The aim of this part is to find the pressure at which the lattice parameter c of Ni4B3 (Pnma) reaches 6.447 Å, to within 0.003 Å, using PBEsol calculations in VASP. Only the settings 0, 3, 6 and 9 GPa were available for the runs.

At 0 GPa, the first calculation gives 6.492 Å. Physics gives a clear hint here: pressure usually shortens the lattice parameters. With the value too high, the next setting to try was 3 GPa, and it produced 6.468 Å.

From a linear estimate based on the last two runs, the target should be reached at about 5.6 GPa. Running at the nearest available setting, 6 GPa, gives 6.446 Å. This value is sufficiently close to the target, and so no further runs were needed.